This section finds the pressure that gives TiIr3O8 (C2/m) a lattice parameter a of 8.97 Å. The tolerance is 0.01 Å. PBEsol calculations in Quantum ESPRESSO are used. The choice of setting is limited to 0, 2.5, 5 and 10 GPa.

A first calculation at 0 GPa yields 9.04 Å. So far the value is too high. We know that pressure usually shortens the lattice parameters. The search therefore moves to 5 GPa and obtains 8.97 Å. This is within the tolerance, so the search ends.